We wish to determine the thickness of a film with (010) faces that brings the electron affinity of Zn2CdO3 (Imm2) to 4.9 eV, to within 0.1 eV. The calculations are made in VASP with PBEsol. It should be kept in mind that runs are possible at 5, 10, 15 and 20 Å and at no other settings.

The first run, at 20 Å, gives 5.7 eV. Since the first run sat at the edge of the available settings and its value was too high, the remaining settings all lie on one side. Of these, 15 Å is tried next and gives 5.6 eV. The change went the right way but fell short. A further step, to 10 Å, yields 5.4 eV. The last step went in the right direction but not far enough, so we go further, to 5 Å. This gives 4.9 eV. The result meets the target of 4.9 eV within the tolerance, and no further runs are needed.